The question is which of 16 crystals of space group I-4m2 has a minimum optical phonon frequency of 66 cm⁻¹ within 6 cm⁻¹. To answer it, we calculate the minimum optical phonon frequency with PBEsol in VASP 6.6.1, taking the candidates one by one.

The table below gives the bulk modulus of every candidate, taken from earlier calculations.

| candidate | bulk modulus (GPa) |
|---|---|
| LuNbSi2O8 | 219.13 |
| VWC | 248.44 |
| Ga2InAs2P | 68.19 |
| Al4GaSb2As3 | 63.58 |
| TiNbAl2 | 135.95 |
| BeCd2Te2Se | 50.53 |
| Al2Ga2InAs5 | 67.44 |
| In2BSb2As | 59.84 |
| InB2P3 | 119.77 |
| Si3Ge5Sn2 | 67.87 |
| AlGa2As2N | 90.60 |
| Cd2HgSe2S | 54.99 |
| KLiHgTe2 | 21.94 |
| Al2Ga2InP5 | 81.57 |
| AlCuPt2 | 214.19 |
| TiSi2C3 | 199.36 |

Among crystals of space group I-4m2, a higher bulk modulus has mostly gone together with a higher minimum optical phonon frequency in earlier results. We use this trend to decide which candidate to try next.

1. For the first candidate, Si3Ge5Sn2, the minimum optical phonon frequency comes to 40 cm⁻¹.
2. To raise the result, a candidate with a higher bulk modulus is selected: AlGa2As2N (90.60 GPa), giving 71 cm⁻¹.

This crystal thus meets the target of 66 cm⁻¹ within the tolerance, and the search is complete after two runs.